The task: find, among 11 crystals of space group I-4, one with a band gap of 1.78 eV, to within 0.20 eV. Each candidate is calculated separately with rSCAN in VASP 6.6.1. The structures used here come from an earlier relaxation with r2SCAN. We already have the mean atomic mass for all candidates. They are listed here.

| candidate | mean atomic mass (u) |
|---|---|
| GaCuHg2S4 | 83 |
| HfSnS4 | 71 |
| ZrSnS4 | 56 |
| Si2Ge4SnPb | 84 |
| TiSnS4 | 49 |
| Zr2SiGeO8 | 34 |
| Si9C | 26 |
| Ca2WTeO8 | 43 |
| MoSnS4 | 57 |
| GaPO4 | 27 |
| In2CdS4 | 67 |

Earlier results for crystals of space group I-4 show that a higher mean atomic mass mostly goes with a smaller band gap. This guides the choice. The search begins with GaCuHg2S4, which gives 0.18 eV. Too low. We move to a lower mean atomic mass and pick In2CdS4, whose mean atomic mass is 67 u. This gives 1.99 eV. From a straight line through the two most recent points, a mean atomic mass of about 69 u is expected to meet the target. Among those left, HfSnS4 (71 u) is nearest, and its result is 1.89 eV. That matches the target. The search stops here.